For Ti4Ni3P8 (P-4m2), the biaxial strain in the (001) plane is to be found at which the mean nearest-neighbour distance comes to 2.3720 Å ± 0.0009 Å. Each setting is calculated with PBE in GPAW. Within this protocol, a run can be made at each of -2.4, -1.6, -0.8 and 0 %, and at no setting outside this list.

The first run, at 0 %, gives 2.3843 Å.

So far the result is too high. It is known that stretching a crystal usually moves its atoms apart. The search therefore continues with -0.8 %, and the calculation returns 2.3780 Å.

The last two runs, joined by a straight line, point to roughly -1.56 %. The closest setting that can be used is -1.6 %, and it yields 2.3722 Å.

With this the target of 2.3720 Å is met within the tolerance, and the search is complete.